For Ge2BiSbS5 (single layer), the task is to tune the biaxial strain in its plane until the band gap is 0.754 eV, within 0.010 eV. Each setting is calculated with r2SCAN in the unnamed code. We can run the calculation at 0, +0.75, +1.5 and +2.25 %, but not at settings between these values.

The search begins at 0 %, with a result of 0.823 eV. The first run already used the setting at the end of the range, and its value came out too high. Only settings on one side remain, so the next run used +0.75 %, which gave 0.747 eV.

That result falls inside the tolerance, and the search ends after two runs. Between the runs, an interpolation suggests that 0.754 eV would be hit at about +0.681 %.